## Finding the pressure that gives BaMg2Sb2 (P-3m1) its wanted mean nearest-neighbour distance

For BaMg2Sb2 (P-3m1), we search for the pressure that brings the mean nearest-neighbour distance to 2.9419 Å, within 0.0040 Å. Each run uses PBEsol in Quantum ESPRESSO 7.5. The available runs use 0, 1.5, 3 and 4.5 GPa, and nothing lies in between.

The search begins at 0 GPa, which gives 3.0060 Å. So far the value is too high. We know that pressure usually brings the atoms closer together. This points to 1.5 GPa as the next setting, and it yields 2.9727 Å. A linear estimate gives about 2.9 GPa. Since 3 GPa is the nearest available setting, we run it and get 2.9438 Å. The result falls within the tolerance, which completes the search.